**Screening of crystals of space group R3m by minimum direct gap**

Sought: a crystal among 10 crystals of space group R3m whose minimum direct gap is 0.383 eV, within 0.060 eV. The minimum direct gap is obtained with TPSS in VASP, for one candidate at a time. All calculations were performed on structures previously relaxed with PBE+D3(BJ).

For all candidates, the mean atomic mass is known beforehand. The values are listed below.

```
candidate  mean atomic mass (u)
InSbS3                     66.6
WSeS                       98.3
Al2TeSe                    65.1
BiSbTeSe2                 123.3
GaInSe2                    85.6
InSbSe3                    94.7
SnPbAs2                   118.9
WS2                        82.7
MoSe2                      84.6
NaHS                       18.7
```

A trend known from earlier results for crystals of space group R3m was used: a higher mean atomic mass mostly goes with a smaller minimum direct gap.

The calculation for the first candidate, GaInSe2, yields 0.481 eV.

Since the value is too high, a candidate with a higher mean atomic mass is chosen. InSbSe3 (94.7 u) gives 0.531 eV.

The result for InSbSe3 has moved away from the target, against the rule of thumb, so the mean atomic mass is not all that counts. The search is continued. A crystal with a higher mean atomic mass is required, as the last value is too high. WSeS, whose mean atomic mass is 98.3 u, yields 1.835 eV.

With WSeS, the search moves away from the target, contrary to the rule of thumb. The mean atomic mass is therefore not decisive on its own. The search is continued. With the result too high, BiSbTeSe2 is taken next, as its mean atomic mass of 123.3 u is higher. It gives 0.413 eV.

The target of 0.383 eV is matched within the tolerance by this crystal, and the search was closed after four runs.